Calculations with PET-OMat-S in UPET are used to find a suitable biaxial strain in the (0001) plane for Mg2ZnO3 (P-3m1). The target is a mean nearest-neighbour distance of 2.1650 Å. The tolerance is 0.0020 Å. The available settings are limited to 0, +1, +2 and +3 %.

The search starts at 0 %. The result is 2.1317 Å. The value so far is too low. Since stretching a crystal usually moves its atoms apart, the next setting is taken from the side this points to. That setting is +2 %. It gives 2.1548 Å. The last two results define a straight line. This line meets the target at about +2.9 %. The next run uses the nearest setting, +3 %, and gives 2.1663 Å. This meets the tolerance. The workflow ends the search.